The task is to determine the thickness of a film with (100) faces that brings the density of states near the Fermi level of NiCu (C2/m) to 1.175 states/eV per atom ± 0.004 states/eV per atom, by calculations with revPBE in SIESTA. The crystal structures were relaxed beforehand with PBEsol. No setting other than 4, 8.1, 12.1 and 16.2 Å is available for a run.

The first run, at 8.1 Å, gives 1.150 states/eV per atom. The value is below the target, but the direction of change is not yet known. At 16.2 Å, a second run gives 1.091 states/eV per atom.

The change was in the wrong direction. A run at 4 Å, on the other side, gives 1.173 states/eV per atom. With 1.173 states/eV per atom at 4 Å, the requirement is satisfied. In total, three runs were made.